### Transverse speed of sound screening across crystals of four elements

Question: which of 13 crystals of four elements has a transverse speed of sound of 2.418 km/s, within 0.100 km/s? Transverse speed of sound was calculated one candidate at a time with PBE+D3(BJ) in the unnamed code.

For reference, here is the volume per atom of every candidate, taken from earlier calculations:

```
candidate   structure  volume per atom (Å³)
ScInCS           P3m1                20.451
Ba2ScNbO6       Fm-3m                13.951
ZnCdSn2O6          R3                12.385
CdBiBrO2       P2_1/m                20.220
Ba2LaNbO6        C2/m                16.102
Al2PBrCl2        P2/m                26.344
ZrHf2Te2S4       C2/m                24.981
YBiS2O         P4/nmm                21.070
Mg2SiSnO6          R3                10.059
SrHgPBr          Pmm2                29.233
Li3AgAuH5        Imm2                 9.221
ScInSiS          P3m1                23.922
Ba2NbAlO6       Fm-3m                12.679
```

Among crystals of four elements, a larger volume per atom has mostly gone with a lower transverse speed of sound in earlier results, so the search uses that.

The first run, for SrHgPBr, gives 1.513 km/s.

Too low, so next a crystal with a smaller volume per atom: ScInSiS (23.922 Å³), which gives 2.430 km/s.

This crystal meets the target within the tolerance. Total: two runs.